GaSe (P6_3/mmc): the biaxial strain in the (0001) plane that gives a density of 5.156 g/cm³ within 0.010 g/cm³ is sought. Each run uses LDA in GPAW. The grid of settings is fixed at -1, 0, +1 and +2 %, so every run has to use one of these.

The starting run, at 0 %, yields 5.227 g/cm³.

As stretching a crystal usually lowers its density, a value that is too high calls for a step toward +1 %. That run gives 5.156 g/cm³. The target is met within tolerance after two runs. No further runs.